The aim is to identify, among 8 crystals that contain indium, a crystal with a Young's modulus of 212 GPa within 7 GPa, calculating the Young's modulus of one candidate after another with SevenNet-0 in SevenNet. Values of the formation energy from earlier calculations are available for all candidates and are shown below.

```
candidate        structure  formation energy (eV/atom)
ScInN2                Pmmn                       −0.84
AlInO3                 R-3                       −2.27
GaIn4Sb3As2             Cm                       −0.16
Sc3Al2InN6              Cm                       −1.28
In4Sb2AsP              R3m                       −0.14
In4Ni3Cu2Ag2Pd5         Cm                       −0.20
K2In2TeSO2            Pmm2                       −1.07
AlGaInAs3             P3m1                       −0.34
```

For crystals that contain indium, earlier calculations indicate that where the formation energy is higher, the Young's modulus is mostly lower. This trend steers the search. The search opens with Sc3Al2InN6, for which the result is 283 GPa. As the result is too high, the search moves to a higher formation energy and takes ScInN2 (−0.84 eV/atom), which comes out at 208 GPa. This meets the target of 212 GPa within the tolerance, so this crystal is the match, after two runs.